This search looks for the share of N replaced by F that brings the density of states near the Fermi level of WN (WC type) to 0.364 states/eV per atom within 0.020 states/eV per atom. All runs use HSE06 in the unnamed plane-wave code. The available settings are 0, 5.56, 12.5 and 25 %, and runs at settings in between are not possible.

The search begins at 5.56 %, which gives 0.321 states/eV per atom.

Next comes 25 %, because the value is too low and one run alone does not tell which way to go. This gives 0.318 states/eV per atom.

Going the other way instead, the run at 0 % gives 0.424 states/eV per atom.

At this point the search stops with no setting inside the tolerance. For the neighbours 0 % and 5.56 % the results enclose 0.364 states/eV per atom, and the nearer one is 5.56 %, with 0.321 states/eV per atom. Drawing a straight line between the two results gives about 3.2 % for the target.

Below, the runs described in this report are given in the order in which they were performed.

\begin{tabular}{lr}
\hline
share replaced (\%) & DOS within 0.4 eV of the Fermi level (states/eV per atom) \\
\hline
5.56 & 0.321 \\
25 & 0.318 \\
0 & 0.424 \\
\hline
\end{tabular}